# Target density for ZrHfO4 (Cmmm): a search over share of O replaced by S

The aim of this search is to find the share of O replaced by S at which the density of ZrHfO4 (Cmmm) reaches 5.9 g/cm³, within 0.1 g/cm³. Each setting is checked by a calculation with PBE in CP2K. Calculations are limited to a fixed set of settings, namely 0, 25, 50, 75 and 100 %.

At 100 %, the starting point, the result is 4.8 g/cm³. With the starting setting at the edge of what is available and its result below the target, the search can only proceed in one direction. It moves to 75 %, where the calculation returns 5.4 g/cm³. Drawing a straight line through the two most recent results puts the target near 54 %, so the next run uses the closest available setting, 50 %, and obtains 5.9 g/cm³. This meets the target within the allowed tolerance, and the search ends with three runs in total.

The following table gathers the runs from the preceding steps, kept in the order in which they were made.

```
share replaced (%)  density (g/cm³)
100                             4.8
75                              5.4
50                              5.9
```